This search covers 14 crystals that contain aluminium. The target is a refractive index of 2.739, within 0.030. We run r2SCAN in the unnamed code for one candidate at a time. Earlier calculations give the minimum direct gap of each candidate. The table lists them.

```
candidate           minimum direct gap (eV)
ZnAl2Se4 (I-4)                        2.873
YAlCO (P6_3mc)                        2.496
ScAl2InO6 (Cm)                        4.022
AlGa5N6 (P3m1)                        2.615
Al5B3N8 (Pm)                          4.534
LaYAl2O6 (R32)                        5.091
ScAlSb2O6 (R3m)                       3.766
GaAl3N4 (Pm)                          4.146
AlGaAg2S4 (I-4)                       2.043
LiAlTe2 (I-42d)                       2.783
GaAlN2 (R-3m)                         3.582
Al4CN2O (I-42m)                       3.036
LiAlSe2 (I-42d)                       3.540
Zn2AlAgTe4 (I-42m)                    1.583
```

Earlier results for crystals that contain aluminium show a pattern. Those with a larger minimum direct gap mostly have a lower refractive index. This guides our choice.

Candidate 1 is ScAl2InO6. We get a refractive index of 1.926.

The value is below the target. So the next crystal should have a smaller minimum direct gap. Zn2AlAgTe4 has 1.583 eV, and it gives 2.796.

We draw a straight line through the last two results. It points to a minimum direct gap of about 1.743 eV. The closest remaining crystal is AlGaAg2S4 (2.043 eV). Its result is 2.391.

After three runs, no crystal was found. The results point to a minimum direct gap from 1.583 eV to 2.043 eV. None of the remaining candidates falls in this window. Zn2AlAgTe4 came closest, at 2.796.